Here the question is which of 16 crystals of space group P-62m reaches a minimum direct gap of 3.07 eV within 0.08 eV, answered by calculating one candidate at a time with r2SCAN in VASP. Each candidate's mean nearest-neighbour distance has been obtained in earlier calculations. The values are summarised in the following table.

| candidate | mean nearest-neighbour distance (Å) |
|---|---|
| Mg4PCl5 | 2.49 |
| Sr2H3NO6 | 1.34 |
| Ca2PH3O6 | 1.40 |
| K5LiSe3 | 2.93 |
| NaS | 2.50 |
| Ba2H3NO6 | 1.37 |
| K5NaTe3 | 3.28 |
| K5NaS3 | 2.96 |
| Ca2H3NO6 | 1.32 |
| K5AgSe3 | 2.98 |
| Mg4PI5 | 2.67 |
| K5AgS3 | 2.88 |
| Y3CF5 | 2.27 |
| Mg4PBr5 | 2.56 |
| K5NaSe3 | 3.07 |
| K5AgTe3 | 3.16 |

Among crystals of space group P-62m, a larger mean nearest-neighbour distance has mostly gone with a smaller minimum direct gap in earlier results, and the choice of candidates follows this trend. To begin, K5AgS3 is taken, giving a minimum direct gap of 1.62 eV. Since the value is below the target, the next choice is Ba2H3NO6, whose mean nearest-neighbour distance is smaller at 1.37 Å. The result is 3.05 eV. This matches 3.07 eV within the tolerance, and the search ends with this crystal.